Adjusting number of layers to bring GaS (P-6m2) to a target minimum direct gap

I search for the number of layers that gives GaS (P-6m2) a minimum direct gap of 2.400 eV (tolerance 0.050 eV), calculating with r2SCAN+D3(BJ) in GPAW 26.7.0. I did not relax the structures with the method used for these numbers. They were relaxed with PBE+D3(BJ) first. My calculations are restricted to 1, 2, 3 and 4 layers, so the answer has to come from those runs.

First run at 1 layer: 3.195 eV. My first run was at one end of the range of settings, and its value came out too high. That leaves only settings on one side, so I ran 2 layers next. It gives 2.639 eV. That moved the right way but not far enough, so I go further, to 3 layers. It gives 2.388 eV. That is inside the tolerance, and I need no further runs.